For 11 crystals of space group P4/mmm that contain germanium, the formation energy is not yet known. The crystal that reaches −0.62 eV/atom, within 0.06 eV/atom, is located by calculating the candidates successively with LDA in GPAW. The volume per atom of each candidate, known from earlier calculations, is listed in the table below.

```
candidate,volume per atom (Å³)
GeSnSeS,22.20
GeSnTe2,27.62
GeSnS2,20.86
Sr2SiGeO6,10.15
HfTiGe2,17.75
NiSiGe,13.79
HfGeN2,11.32
Hf2Co4SiGe,12.55
ZrGe2SnO6,12.81
Ge4Se3S,20.34
CoNi3Ge8,14.59
```

Among crystals of space group P4/mmm that contain germanium, a larger volume per atom has generally gone together with a higher formation energy in earlier results, and the search makes use of this.

For Ge4Se3S, the first candidate, the calculation yields −0.27 eV/atom. As the result exceeds the target, the next candidate should have a smaller volume per atom. HfTiGe2, with 17.75 Å³, gives −0.58 eV/atom. This crystal is the one sought, and the search concludes after two runs.